Which of 12 crystals of space group Pm has an effective electron mass of 0.81 mₑ, within 0.03 mₑ? To answer this, the effective electron mass is calculated for one candidate at a time with PBE in SIESTA. The geometries were taken from an earlier relaxation with PBEsol. Values of the minimum direct gap for all candidates, obtained in earlier calculations, are collected in the table below.

| candidate | minimum direct gap (eV) |
|---|---|
| HfSi2GeO8 | 1.839 |
| TiSiGeN4 | 2.312 |
| BaTi2PbO6 | 1.992 |
| Na2H2SO | 3.245 |
| BaHf2PbO6 | 3.965 |
| Mg2Zn2Te3S | 0.836 |
| Zr2SiN4 | 2.051 |
| AlIn3O6 | 0.807 |
| Si5PbN8 | 1.914 |
| ZrSiGeN4 | 2.077 |
| Zn2Pb2Te3S | 0.572 |
| BaZr2PbO6 | 3.466 |

Previous work on crystals of space group Pm shows that a larger minimum direct gap usually goes with a larger effective electron mass. Within crystals of space group Pm, this serves as a guide when choosing which candidate to calculate.

The first candidate is Na2H2SO, with an effective electron mass of 0.39 mₑ.

The value is too low. A crystal with a larger minimum direct gap is taken next, BaHf2PbO6 (3.965 eV), and gives 0.82 mₑ.

The search therefore ends here, after two runs, with this crystal as the answer.